Searching crystals of two elements for one with the wanted density

Here is how I searched 14 crystals of two elements for a density of 6.356 g/cm³, to within 0.400 g/cm³. Each candidate was calculated separately with r2SCAN in VASP 6.6.1. Here are the candidates with their mean atomic mass, which I had beforehand:

```
candidate,structure,mean atomic mass (u)
SnC5,P3m1,30
HfAl3,Cu3Au type,65
W7Mo,P-4m2,173
Ge11Pb5,P3m1,115
LaGe3,Cu3Au type,89
ZrSe2,P2_1/c,83
Al4Br7,R-3m,61
Pd7W,Fm-3m,116
CdTe,NiAs type,120
MnRu,Imma,78
CaI2,Pnnm,98
TaCo3,Cu3Au type,89
Ag5Hg4,I4/mmm,149
MgSe,zinc blende,52
```

The choice was guided by earlier results on crystals of two elements: those with a higher mean atomic mass mostly also have a higher density. For Pd7W, my first calculation, I got 12.914 g/cm³. Too high. Next I took Al4Br7, whose mean atomic mass is lower (61 u), and got 3.132 g/cm³. From a linear estimate based on the last two results, the target should be near a mean atomic mass of 79 u. The closest remaining candidate is MnRu, at 78 u, which gave 9.418 g/cm³. A linear estimate from the two latest results gives a mean atomic mass near 70 u. I picked HfAl3, whose mean atomic mass of 65 u is closest, and found 6.442 g/cm³. That makes this the crystal I was after, matching 6.356 g/cm³ closely enough.